## On the share of Hf replaced by Sn needed for a given mean nearest-neighbour distance in ZrHf3Se8 (single layer)

For ZrHf3Se8 (single layer), the aim is a mean nearest-neighbour distance of 2.675 Å, within 0.002 Å, and the share of Hf replaced by Sn needed for it is sought through calculations with PBEsol in VASP. Runs could be performed at 0, 33.3, 66.7 and 100 % and at no other settings.

The first run, at 0 %, gives 2.656 Å. With the first run placed at the extreme end of the range and its result too low, the search could only move in one direction. 33.3 % was therefore tried next, giving 2.667 Å. Drawing a straight line through the last two results puts the target near 58 %, so the next run is at 66.7 %, the closest setting available. It gives 2.675 Å. The result falls within the tolerance, which concluded the search.